**Finding the strain along [010] under uniaxial stress that gives GaIn3Sb2As2 (Pmm2) a chosen transverse strain**

The task is to find the strain along [010] under uniaxial stress at which GaIn3Sb2As2 (Pmm2) has a transverse strain of -0.131 %, within 0.030 %. Calculations with r2SCAN, run in GPAW 26.7.0, provide the answer. The available runs cover -1, -0.5, +0.5 and +1 % and nothing in between.

Starting from -1 %, the calculation gives 0.274 %. So far the result is too high, and a crystal that is stretched in one direction usually shrinks across it. That points the search toward -0.5 %, where the value becomes 0.131 %. A linear estimate based on the last two runs lands at about +0.42 %, so the next run uses +0.5 %, the nearest available setting. It gives -0.132 %. With the target reached within the tolerance, no further runs are needed. In total the search took three runs.